Calculations with r2SCAN+D3(BJ) (VASP 6.6.1) were run on one candidate after the other to find which of 11 crystals of space group Cm that contain phosphorus has a band gap of 1.1 eV, with a tolerance of 0.1 eV. Prior to computing the properties, each structure was relaxed with PBE. For each candidate, the known mean atomic mass is given in the following table.

```
candidate	mean atomic mass (u)
Al2InAsP2	51
Ga3SbAsP	73
Al7InP4N4	30
Al3AsP2	36
AlIn2AsP2	66
In6SbAs4P	95
In3AsP2	80
Al5InAs2P4	44
K8Sb5P	68
Ga5AsP2N2	51
Ga5AsP4	55
```

For crystals of space group Cm that contain phosphorus, earlier results indicate that the band gap is mostly smaller where the mean atomic mass is higher. This relation was used to choose candidates. The search opens with Al3AsP2, whose band gap comes out at 1.8 eV. Too high. A crystal with a higher mean atomic mass is chosen, Ga5AsP4 (55 u), and gives 1.7 eV. As the value is above the target, Ga3SbAsP is chosen next for its higher mean atomic mass of 73 u, and it gives 0.5 eV. Joining the last two results by a straight line gives an estimated mean atomic mass of about 64 u, and AlIn2AsP2, with 66 u, is the closest candidate left. Its result is 1.1 eV. This crystal is therefore the one sought, and the search ends here.